Which biaxial strain in the (100) plane gives Mg3Cd2O5 (I4/mmm) a minimum direct gap of 2.750 eV, within 0.020 eV? Calculations with LAK in VASP will tell us. Before any of these calculations, the crystal structures had been relaxed with PBEsol, which is another method. Here the choice is fixed in advance: a run is possible at -1.2, 0, +1.2 and +2.4 % and at no other setting.

Our first run is at 0 %, and it returns 3.132 eV. Higher than we want. A single run can't show the direction, so we take +2.4 % next and get 2.752 eV. That is within the tolerance, so we stop.